A search among crystals of three elements for a given mean nearest-neighbour distance: progress report

Using r2SCAN+rVV10 in VASP, we calculate the mean nearest-neighbour distance of 8 crystals of three elements one at a time until we find one at 1.9432 Å, within 0.0200 Å.

The candidates and their known mean atomic mass are listed in the table.

```
candidate,mean atomic mass (u)
NbTeS (P-6m2),84.2
CdPbO2 (P4/nmm),87.9
Al4Sb3P (P-43m),63.0
Mo4Te5Se3 (Cm),104.9
Li2GaRh (F-43m),46.6
InAgO2 (R-3m),63.7
Sn2CO2 (I-4m2),56.3
Ga2Fe2O5 (P-3m1),36.8
```

Among crystals of three elements, a higher mean atomic mass has mostly gone together with a larger mean nearest-neighbour distance in earlier results. That trend helps decide which candidate to try next. A first run for Al4Sb3P yields 2.5170 Å. Too high. We therefore moved to a lower mean atomic mass and took Ga2Fe2O5, with 36.8 u. It yields 1.9374 Å. This crystal meets the target within the tolerance, so no further candidates were needed after two runs.